### Tuning the density of Ga2O3 (R-3c) by strain along [0001] under uniaxial stress

We look for the strain along [0001] under uniaxial stress that brings the density of Ga2O3 (R-3c) to 6.341 g/cm³, to within 0.007 g/cm³, calculating with r2SCAN in VASP 6.6.1. Calculations were possible only at -2, -1, 0, +1 and +2 %.

We start at 0 %, which gives 6.407 g/cm³. The value so far is too high. Since stretching a crystal usually lowers its density, the next setting should lie on the side that corrects this, so we try +2 %, which gives 6.338 g/cm³. With this result inside the tolerance, we can stop the search. If we interpolate between the runs, a value of exactly 6.341 g/cm³ would lie near +1.91 %.